Goal: find the strain along [100] under uniaxial stress at which the volume per atom of TiNbV2O8 (Cmmm) reaches 10.902 Å³, within 0.005 Å³. We run CHGNet 0.3.0 calculations in the chgnet package. The setup allows runs at -1.5, -1, -0.5 and 0 % and at no other settings.

Starting point −0.5 %. Result: 10.966 Å³. So far the value is too high, and stretching a crystal usually gives it more volume. This points to −1 % as the next setting. It gives 10.933 Å³. From the last two runs a straight line gives roughly −1.47 %. We take −1.5 % as the nearest setting. Result: 10.900 Å³. That lies close enough to 10.902 Å³, and the search ends after three runs.